Search over biaxial strain in the (001) plane for a target mean nearest-neighbour distance in WMoO6 (Amm2)

Calculations with PBEsol in the unnamed code were run to find the biaxial strain in the (001) plane that brought the mean nearest-neighbour distance of WMoO6 (Amm2) to 1.7949 Å within 0.0010 Å. The calculations could be set up at -2, -1, 0, +1 and +2 % and at no other settings.

Run one was done at +2 % and gave 1.8004 Å. It was known that stretching a crystal usually moves its atoms apart. As the current value was too high, the search moved to 0 %, which gave 1.7889 Å.

The last two runs, joined by a straight line, indicated about +1.0 %. At +1 %, the closest available, the result was 1.7947 Å. That value lay within the tolerance, and the search was closed.